### Which of the crystals of space group C2/m has the wanted minimum direct gap?

We search 9 crystals of space group C2/m for a minimum direct gap of 1.669 eV, within 0.200 eV, calculating one candidate after another with HSE06 as implemented in VASP 6.6.1. Before these calculations, all structures were relaxed with r2SCAN.

For guidance, the table below gives the known mean atomic mass of every candidate.

```
candidate  mean atomic mass (u)
Y2Si2O7                      31
ZrPt2SnS8                    71
GaInO3                       47
Y2Si2Se7                     72
HfTiPt2S8                    73
NaTi2BiO6                    42
Si3GeO8                      24
Y2Si2S7                      42
Li2YScS4                     34
```

Looking at earlier results for crystals of space group C2/m, a higher mean atomic mass usually comes with a smaller minimum direct gap. The search makes use of this.

First up is Y2Si2S7, which gives 2.957 eV. Since the result is above the target, the next candidate should have a higher mean atomic mass. We pick GaInO3 (47 u), which gives 3.112 eV. Contrary to expectation, GaInO3 takes us further from the target. The mean atomic mass is evidently not the whole story, and the search continues. Since the result is above the target, the next candidate should have a higher mean atomic mass. We pick ZrPt2SnS8 (71 u), which gives 1.708 eV. That makes it the crystal the search was after, and it ends after three runs.